This search looks for the biaxial strain in the (001) plane that brings the density of SiGe3 (P-4m2) to 4.421 g/cm³ within 0.009 g/cm³. All runs use PBEsol in GPAW 26.7.0. The available settings were limited to 0, +1.2, +2.4 and +3.6 %.

The search begins at +1.2 %, with a result of 4.538 g/cm³. The value so far is too high. Since stretching a crystal usually lowers its density, the next setting is +3.6 %, which gives 4.422 g/cm³. With this value inside the tolerance, the search stops after two runs.